We have 14 crystals that contain lanthanum and want one whose mean nearest-neighbour distance is 2.20 Å, plus or minus 0.05 Å. One candidate at a time, we calculate it with r2SCAN+rVV10 in VASP.

The mean atomic mass of every candidate is known in advance, so here it is.

| candidate | mean atomic mass (u) |
|---|---|
| LaRu2As2 (I4/mmm) | 98 |
| LaLuO3 (P6_3/mmc) | 72 |
| LaTeCl (P6_3mc) | 101 |
| LaNbO4 (P-4m2) | 49 |
| LaYAl2O6 (Imm2) | 38 |
| La3LuS4 (Pm-3m) | 90 |
| RbLi4La (P6/mmm) | 42 |
| LaCd (CsCl type) | 126 |
| LaRh3B (Pm-3m) | 92 |
| La2AlGa3Ni2 (Amm2) | 79 |
| LaLuAl2O6 (Imm2) | 46 |
| LaC6 (Pm-3m) | 30 |
| KLaTe2 (R-3m) | 108 |
| LaRu4Sb12 (Im-3) | 118 |

For crystals that contain lanthanum, the mean atomic mass and the mean nearest-neighbour distance have mostly risen together in earlier results: a higher mean atomic mass, a larger mean nearest-neighbour distance. That tells us where to look next. The first candidate is LaCd, which gives 3.39 Å. We're over the target, so the next candidate should have a lower mean atomic mass. LaNbO4 has 49 u, and it comes out at 2.17 Å. So this crystal is the match, and the search ends after two runs.